**Screening crystals that contain aluminium for a chosen shear modulus**

The task: find which of 12 crystals that contain aluminium reaches a shear modulus of 78 GPa, within 3 GPa, calculating one candidate at a time with SevenNet-0+D3(BJ) in SevenNet.

Earlier calculations give the formation energy of each candidate:

| candidate | formation energy (eV/atom) |
|---|---|
| Y2AlGaO6 (R3) | -3.107 |
| YScAlN3 (P3m1) | -1.654 |
| AlGa4As4P (R3m) | -0.354 |
| ScAl2GaO6 (R3) | -2.938 |
| Sc3Al2N5 (C2/m) | -1.753 |
| YSc4AlN6 (Cm) | -1.877 |
| AlGaInP3 (Cm) | -0.388 |
| Al4GaInN6 (Pm) | -1.080 |
| AlGa2InO6 (P-3m1) | -2.090 |
| GaAlN2 (P3m1) | -1.083 |
| Al2SbAs (P-4m2) | -0.251 |
| AlGa3In2N6 (P31m) | -0.535 |

For crystals that contain aluminium, earlier results link a higher formation energy to lower values of shear modulus in most cases, which guides the choice of candidate.

1. Calculated first, YSc4AlN6 gives 111 GPa.
2. This is above the target. A candidate with a higher formation energy should help, and Al4GaInN6 has one, at -1.080 eV/atom. Its result is 92 GPa.
3. A straight line through the last two results puts the target at a formation energy of about -0.493 eV/atom. Of the crystals left, AlGa3In2N6 comes nearest (-0.535 eV/atom), and it gives 77 GPa.

Being close enough to 78 GPa, this crystal ends the search.